Runs with LDA in VASP 6.6.1 were used to locate the strain along [001] under uniaxial stress at which the volume per atom of Nd2CuO4 (I4/mmm) equals 12.26 Å³ to within 0.01 Å³. Only -1.5, -0.75, 0, +0.75 and +1.5 % are available as settings for the runs.

At 0 %, the first calculation gives 12.32 Å³.

So far the value is too high. The next setting follows from the fact that stretching a crystal usually gives it more volume, which points to -1.5 %. Its result is 12.20 Å³.

A linear estimate from the last two points puts the target near -0.75 %. The closest setting that can be run is -0.75 %, and it gives 12.26 Å³.

With this result inside the tolerance, the search is complete after three runs.